The question was which of these 8 crystals that contain iron has a density of 5.12 g/cm³, give or take 0.30 g/cm³. I ran the candidates one by one with PBEsol in Quantum ESPRESSO.

These are the known mean atomic masses of the candidates:

```
candidate,structure,mean atomic mass (u)
LiFeF3,P2_13,24.0
MnFeCo6Si8,R3,43.1
Fe2Ni2Pt5Si,P4/mmm,123.3
Hf6FeSb2,P-62m,152.3
Fe2NiPt,I4/mmm,91.4
Ca2TiFeO6,P4/mmm,28.0
Zr2FeNi3,R-3m,69.1
AlFe3O6,R3,29.1
```

The choice follows a trend seen for crystals that contain iron: where the mean atomic mass is higher, the density is mostly higher too.

I started with Ca2TiFeO6, which gave 4.35 g/cm³. Too low. Next was MnFeCo6Si8, with a higher mean atomic mass of 43.1 u. The result was 6.70 g/cm³. Drawing a straight line through the last two points gives a mean atomic mass of roughly 32.9 u. AlFe3O6, at 29.1 u, is the nearest one left. It gave 5.11 g/cm³. That matches 5.12 g/cm³ within the tolerance. This is the one. It took three runs.